Searching crystals of space group P-43m that contain tellurium for a given band gap

The question is which of 9 crystals of space group P-43m that contain tellurium has a band gap of 0.72 eV, within 0.06 eV. The band gap is calculated with r2SCAN in VASP, for one candidate at a time. For each candidate, the volume per atom is already known from earlier calculations. The following table gives these values.

```json
[
  {"candidate": "VCu3Te4", "volume per atom (Å³)": 25.794},
  {"candidate": "Zn4TeSe3", "volume per atom (Å³)": 24.137},
  {"candidate": "CdSn3Te4", "volume per atom (Å³)": 43.274},
  {"candidate": "Hg4Te3Se", "volume per atom (Å³)": 34.077},
  {"candidate": "Cd3HgTe4", "volume per atom (Å³)": 35.328},
  {"candidate": "ZnCd3Te4", "volume per atom (Å³)": 33.542},
  {"candidate": "Cd4Te3Se", "volume per atom (Å³)": 33.597},
  {"candidate": "Zn4Te3Se", "volume per atom (Å³)": 27.057},
  {"candidate": "Zn3CdTe4", "volume per atom (Å³)": 30.147}
]
```

Among crystals of space group P-43m that contain tellurium, the volume per atom and the band gap mostly move in opposite directions. So a larger volume per atom points to a smaller band gap. This guides the next choice.

1. The search starts with Cd4Te3Se. It gives 1.01 eV.
2. This is too high. So the next candidate should have a larger volume per atom. It is Cd3HgTe4, with a volume per atom of 35.328 Å³. It gives 0.68 eV.

This crystal fits. Two runs were made in all.